Our task is to find the biaxial strain in the (0001) plane that brings the effective hole mass of LuAlGa2S6 (R3) to 0.77 mₑ, within 0.02 mₑ. Each trial is a calculation with PBEsol, run in VASP 6.6.1. Only a fixed set of settings can be run: 0, +1.5, +3 and +4.5 %.

The first run, at +3 %, gives 0.62 mₑ. Too low. Since one run gives no direction, the next run is at 0 %, and it yields 0.89 mₑ. A linear estimate from the last two runs puts the target at about +1.3 %. The closest setting we can use is +1.5 %, and it gives 0.77 mₑ. This meets the target of 0.77 mₑ within the tolerance. The search took three runs.